Maximum instantaneous d-shell moment of TiN (rock salt) as a function of share of Ti replaced by Cr

For TiN (rock salt), which share of Ti replaced by Cr gives a maximum instantaneous d-shell moment of 2.86 μB? Within 0.04 μB is close enough. Calculations with PBEsol+DMFT in w2dynamics 1.1.5 on the bands of Quantum ESPRESSO 7.5 will tell. The structures were relaxed beforehand with r2SCAN. The DMFT results are for the paramagnetic state at 600 K. We can only run the calculations at 0, 25, 50, 75 and 100 %.

Run one, at 100 %, returns 3.00 μB.

The first setting was the outermost one available. Its value was too high. So the remaining choices all lie on one side. We try 50 % next and obtain 2.84 μB.

The result falls within the tolerance. No further runs are needed.

Between the runs, interpolation gives about 56.2 % for exactly 2.86 μB.